Calculations with rigid-ion Morse in LAMMPS 22 Jul 2025 are used to find at which biaxial strain in the (001) plane the volume per atom of BaZrAl2O6 (P2_1/c) comes to 12.98 Å³, within 0.03 Å³. The choice of setting is limited to -2.4, -1.2, 0, +1.2 and +2.4 %.

A first calculation at 0 % yields 13.27 Å³. The last result is too high, and stretching a crystal usually gives it more volume. The next setting is -1.2 %. It yields 13.12 Å³.

A straight line through the last two runs reaches the target at about -2.3 %. The nearest available setting is -2.4 %. It gives 12.97 Å³. That is close enough to 12.98 Å³. No further runs are needed.

The table below lists all runs in the order they were made.

```
strain (%)	volume per atom (Å³)
0	13.27
-1.2	13.12
-2.4	12.97
```